**Matching a target density of In4I2BrCl (Cm) through adjustment of the pressure**

The question considered here is which pressure brings the density of In4I2BrCl (Cm) to 5.774 g/cm³, to within 0.010 g/cm³. It is answered by calculations in CP2K with LDA. Runs were possible at 0, 0.5, 1 and 1.5 GPa only, and the discussion below is confined to these settings.

A first run is made at 0.5 GPa, yielding 5.668 g/cm³.

At 1 GPa, the calculation gives 5.768 g/cm³. This setting was selected because the preceding value was too low and because pressure raises the density. With 5.768 g/cm³ at 1 GPa, the target of 5.774 g/cm³ is met, and the search ends after two runs.